For Mg2AlAgSe4 (I-42m), the mean nearest-neighbour distance is to be brought to 2.481 Å within 0.001 Å by choosing the biaxial strain in the (001) plane. Runs use r2SCAN in the unnamed plane-wave code. The choice is restricted to 0, +0.8, +1.6 and +2.4 %.

At +2.4 %, the first calculation gives 2.484 Å. +0.8 % is tried next because the value so far is too high and stretching a crystal usually moves its atoms apart. The result is 2.477 Å. A straight line through the last two runs reaches the target at about +1.71 %. The nearest available setting, +1.6 %, gives 2.481 Å. This lies close enough to the target of 2.481 Å, and the search stops after three runs.